### Finding a wanted minimum direct gap among crystals of space group Pmma

The aim is to find, among 8 crystals of space group Pmma, one with a minimum direct gap of 5.964 eV ± 0.200 eV. Candidates are calculated one by one with HSE06 in VASP. Before these calculations, all structures had been relaxed with PBE. We already have the mean atomic mass for every candidate, as follows.

| candidate | mean atomic mass (u) |
|---|---|
| TiSiO4 | 23.3 |
| HfSiO4 | 45.1 |
| ZnGeSnO4 | 45.8 |
| SiGeO4 | 27.5 |
| ZnCdSnO4 | 51.5 |
| SnSiO4 | 35.1 |
| GaInCu2O4 | 47.0 |
| Li2BiSbO4 | 51.1 |

For crystals of space group Pmma, a higher mean atomic mass mostly goes with a smaller minimum direct gap. The choice of candidate follows this. A first calculation on ZnCdSnO4 gives 2.040 eV. Too low. Next is SiGeO4, whose mean atomic mass is lower at 27.5 u. The result is 5.826 eV. That is within the tolerance, so this crystal is the one sought. The search took two runs.